Screening crystals that contain antimony for a target density of states near the Fermi level

Question: which of 11 crystals that contain antimony has a density of states near the Fermi level of 0.15 states/eV per atom, within 0.01 states/eV per atom? The density of states near the Fermi level is calculated with r2SCAN+SOC in the unnamed plane-wave code, one candidate at a time. The mean nearest-neighbour distance of every candidate is known from earlier calculations and listed below.

| candidate | mean nearest-neighbour distance (Å) |
|---|---|
| La3Sb2S (P-3m1) | 3.14 |
| InSb (rock salt) | 3.05 |
| Sc3Sb2S (P-3m1) | 2.80 |
| InAgAu2Sb (P3m1) | 2.81 |
| In2BSb3 (P-3m1) | 2.92 |
| ZrZn4Sb2As2 (P4/mmm) | 2.67 |
| TaSiSb (P4/nmm) | 2.70 |
| In2AuSb3 (P-3m1) | 2.90 |
| Cu3SbS4 (I-42m) | 2.31 |
| CuSbSe2 (R-3m) | 2.73 |
| InBSb2 (P3m1) | 2.44 |

Since a larger mean nearest-neighbour distance has mostly meant a higher density of states near the Fermi level for crystals that contain antimony in earlier results, the next candidate is picked by its mean nearest-neighbour distance.

The search starts with La3Sb2S, which gives 0.36 states/eV per atom. This is too high. The next candidate should have a smaller mean nearest-neighbour distance. CuSbSe2, at 2.73 Å, gives 0.18 states/eV per atom. A straight line through the two latest results reaches the target at a mean nearest-neighbour distance of about 2.66 Å. Next is ZrZn4Sb2As2, the closest left at 2.67 Å, giving 0.27 states/eV per atom. Against the rule of thumb, ZrZn4Sb2As2 lands further from the target. The mean nearest-neighbour distance alone does not decide the result, and the search continues. To come down, the next choice is InBSb2, whose mean nearest-neighbour distance of 2.44 Å is smaller. It gives 0.19 states/eV per atom. Linear estimate: a mean nearest-neighbour distance of about 2.33 Å. Nearest remaining candidate Cu3SbS4 (2.31 Å), result 0.15 states/eV per atom. That matches the target of 0.15 states/eV per atom, so this is the crystal sought, found after five runs.